Among 8 films that contain tin, we seek one whose ionisation energy is 5.358 eV, to within 0.080 eV. Each candidate is calculated in turn with rev-vdW-DF2, using VASP. The structures on which these results rest had been relaxed with PBE beforehand.

For each candidate, the band gap has already been calculated. The table gives these values.

| candidate | crystal structure | film | band gap (eV) |
|---|---|---|---|
| TiSnO4(100) | Cmmm | 10.0 Å | 0.926 |
| Mg2TiSnO6(0001) | – | 9 Å, Sn at the surface | 1.964 |
| GeSn(110) | zinc blende | 8.8 Å, H-capped | 0.487 |
| Ge2SnTe3(11-20) | – | 13 Å, Sn at the surface | 0.160 |
| SiGe2Sn(11-20) | R3m | 8.3 Å, H-capped | 0.877 |
| SnS(110) | Pnma | 3.8 Å | 1.002 |
| SiGe4Sn(11-20) | P3m1 | 8.3 Å, H-capped | 0.826 |
| SnSiO4(100) | Pmn2_1 | 9.0 Å | 0.277 |

The choice is guided by a tendency seen in earlier results for films that contain tin: a larger band gap mostly goes with a higher ionisation energy.

1. We begin with SiGe2Sn(11-20), for which the calculation gives 4.726 eV.
2. The result falls short of the target. We therefore turn to SnS(110), whose band gap is larger at 1.002 eV, and obtain 5.407 eV.

The result matches the target of 5.358 eV within the tolerance, so this is the crystal we were looking for.